Our goal was a minimum optical phonon frequency of 208 cm⁻¹, within 2 cm⁻¹, for ZnSe (zinc blende). The question was which biaxial strain in the (001) plane gave this, and we found out by calculation with PBEsol in Quantum ESPRESSO 7.5. We could only run calculations at -3, -1.5, +1.5 and +3 %, so we limited the search to these settings.

We began with a run at +1.5 %, which gave 204 cm⁻¹. Too low. One run did not tell us the direction, so we made a second one at -3 % and got 216 cm⁻¹. Since the target fell between the values at -3 % and +1.5 %, the next run was at -1.5 %, in between. The result was 213 cm⁻¹. The search ended without a setting that worked. The target of 208 cm⁻¹ lay between the results for -1.5 % and +1.5 %, which were neighbours among the available settings, but neither result was within the tolerance. The closer one was +1.5 %, with 204 cm⁻¹. A straight line between the two results reached the target at about +0.2 %.

The runs described so far are gathered in the following table, in the order in which they were done.

| strain (%) | min. optical phonon at Γ (cm⁻¹) |
|---|---|
| 1.5 | 204 |
| -3 | 216 |
| -1.5 | 213 |